# Locating the strain along [001] under uniaxial stress at which Co2PdPt (Cmmm) reached the desired volume per atom

The search concerned Co2PdPt (Cmmm): at which strain along [001] under uniaxial stress would its volume per atom be 13.446 Å³, within 0.010 Å³? It was carried out with PBE in VASP 6.6.1. Calculations could be performed at -2, -1, 0, +1 and +2 %, and at these settings alone.

The first run, at -1 %, gave 13.325 Å³.

Because stretching a crystal usually gives it more volume, and the value up to this point was too low, +1 % was taken as the next setting. It yielded 13.447 Å³.

The result at +1 %, 13.447 Å³, was close enough to 13.446 Å³, and the search stopped there.

Interpolated between the runs, the setting for exactly 13.446 Å³ came out at about +0.98 %.